Calculations with PBE+D3 in Quantum ESPRESSO, one candidate at a time, should find which of 10 crystals of three elements has a band gap of 6.52 eV within 0.30 eV. A relaxation with LDA precedes these calculations and supplies the structures. We start from the mean atomic mass of each candidate, which the table gives:

| candidate | structure | mean atomic mass (u) |
|---|---|---|
| MgSiO3 | R-3 | 20.1 |
| AlB5N6 | Cm | 13.8 |
| InCuO | Cmme | 64.8 |
| SiGe5N8 | Pm | 35.9 |
| BaSnS2 | P2_1/c | 80.0 |
| Si2CO6 | C2 | 18.2 |
| Zn2AsBr | R3m | 71.4 |
| In3AsP2 | P3m1 | 80.2 |
| MgGeO3 | R-3 | 29.0 |
| Al2InSb3 | P3m1 | 89.0 |

Earlier results for crystals of three elements show that those with a higher mean atomic mass mostly have a smaller band gap, and this guides the choice of the next candidate.

For Al2InSb3, the first candidate, the calculated band gap is 0.83 eV. Since the value is too low, we choose MgSiO3, with a lower mean atomic mass of 20.1 u. The calculation gives 6.47 eV. The crystal thus fulfils the condition, and the search ends after two runs.